This search looks for the biaxial strain in the (001) plane that gives ZrO2 (P4_2/nmc) a birefringence of -0.23, within 0.01. All runs use PBE in VASP. Calculations can be done for -3, -1.5, 0, +1.5 and +3 % and for no other settings.

First setting 0 %. The value comes out as -0.16. The value lies above the target. A second run at −1.5 % should show the direction. It gives -0.12.

Drawing a straight line through the two latest runs points to about +2.6 %. So the next run is at +3 %, which gives -0.23. This is within the tolerance. The search ends here.